**On the strain along [11-20] under uniaxial stress required for a given mean nearest-neighbour distance in SiC (P6_3mc)**

Using VASP and PBEsol, a series of runs was performed on SiC (P6_3mc) to locate the strain along [11-20] under uniaxial stress at which its mean nearest-neighbour distance equals 1.8873 Å within 0.0003 Å. Only the following settings can be computed: -2, -1, 0, +1 and +2 %.

The search begins at −2 %, where the result is 1.8705 Å.

The result up to this point is too low. Given that stretching a crystal usually moves its atoms apart, the setting −1 % is taken next, and it gives 1.8779 Å.

The last two runs, joined by a straight line, point to approximately +0.3 %. At 0 %, the closest available setting, the value is 1.8856 Å.

The last step went in the right direction but not far enough, so the next run is at +2 %, which gives 1.8873 Å.

This agrees with the target of 1.8873 Å within the tolerance, and the search ends after four runs.

All of the runs discussed so far are collected in the table below, in chronological order.

| strain (%) | mean nearest-neighbour distance (Å) |
|---|---|
| −2 | 1.8705 |
| −1 | 1.8779 |
| 0 | 1.8856 |
| 2 | 1.8873 |